I wanted to find the strain along [11-20] under uniaxial stress at which the volume per atom of Ta5MoC3N3 (P3m1) reaches 10.870 Å³, within 0.010 Å³, using PET-OMat-S calculations in UPET. My runs are restricted to a fixed set of settings, namely -2, -1, 0, +1 and +2 %.

I began with a run at 0 %, which gave 10.816 Å³. The last value was too low. Because stretching a crystal usually gives it more volume, I chose +1 % for the next run, and it gave 10.869 Å³. With 10.869 Å³ at +1 %, the target of 10.870 Å³ is met after two runs.